# Screening crystals that contain calcium by bulk modulus

I am looking for a crystal among 14 crystals that contain calcium whose bulk modulus is 58.32 GPa, within 2.00 GPa. Each candidate is calculated in turn with PET-MAD-S 1.6+D3(BJ) in UPET.

Earlier calculations already give the mean nearest-neighbour distance for every candidate. These values are collected in the following table.

```json
[
  {"candidate": "Ca3Se2S", "structure": "P3m1", "mean nearest-neighbour distance (Å)": 2.9025},
  {"candidate": "Ca4CI4", "structure": "I4/mmm", "mean nearest-neighbour distance (Å)": 2.9252},
  {"candidate": "CaAlAsO", "structure": "P6_3mc", "mean nearest-neighbour distance (Å)": 2.0695},
  {"candidate": "CaCdI4", "structure": "P2/m", "mean nearest-neighbour distance (Å)": 3.0318},
  {"candidate": "CaF2", "structure": "fluorite", "mean nearest-neighbour distance (Å)": 2.3521},
  {"candidate": "CaPbF4", "structure": "R-3m", "mean nearest-neighbour distance (Å)": 2.3938},
  {"candidate": "CaS", "structure": "rock salt", "mean nearest-neighbour distance (Å)": 2.8354},
  {"candidate": "BaCaNCl", "structure": "R3m", "mean nearest-neighbour distance (Å)": 2.6633},
  {"candidate": "CaMg3Cl8", "structure": "C2/m", "mean nearest-neighbour distance (Å)": 2.5261},
  {"candidate": "CaSe", "structure": "rock salt", "mean nearest-neighbour distance (Å)": 2.9519},
  {"candidate": "Ca2ZrHfS6", "structure": "R3", "mean nearest-neighbour distance (Å)": 2.5854},
  {"candidate": "SrCaSbI", "structure": "P4/mmm", "mean nearest-neighbour distance (Å)": 3.1633},
  {"candidate": "RbCaF3", "structure": "cubic perovskite", "mean nearest-neighbour distance (Å)": 2.3988},
  {"candidate": "CaCl2", "structure": "CdI2 type", "mean nearest-neighbour distance (Å)": 2.7399}
]
```

Earlier results for crystals that contain calcium show that those with a larger mean nearest-neighbour distance mostly have a lower bulk modulus. This guides the choice of the next candidate.

1. First candidate: CaPbF4, with a bulk modulus of 79.28 GPa.
2. The result is above the target. I turn to a crystal with a larger mean nearest-neighbour distance, BaCaNCl (2.6633 Å), which gives 51.63 GPa.
3. A straight line through the last two results puts the target at a mean nearest-neighbour distance of about 2.5981 Å. Of those left, Ca2ZrHfS6 comes nearest (2.5854 Å). It gives 74.33 GPa.

Summary after three runs: the search found no crystal. With 58.32 GPa as the target, the search rule and the results in hand place the wanted mean nearest-neighbour distance between 2.5854 Å and 2.6633 Å, and no remaining candidate has a value there. The closest result was 51.63 GPa, for BaCaNCl.